This entry tracks a search for the strain along [0001] under uniaxial stress that brings the transverse strain of AlGa2InSb4 (R3m) to −0.31 %, within 0.06 %, using r2SCAN calculations in VASP. Bear in mind that we can only look at -3, -1.5, +1.5 and +3 %, since those are the settings for which runs can be done here.

The first run, at −1.5 %, gives 0.34 %. The value so far is too high. Since a crystal that is stretched in one direction usually shrinks across it, the next setting to try is +3 %, which gives −0.53 %. A straight line through the last two runs reaches the target at about +1.9 %. The nearest available setting is +1.5 %, which gives −0.28 %. This is within the tolerance of the target, so the search stops here after three runs.

For reference, here are the runs from this entry in the order in which they were done.

| strain (%) | transverse strain (%) |
|---|---|
| −1.5 | 0.34 |
| 3 | −0.53 |
| 1.5 | −0.28 |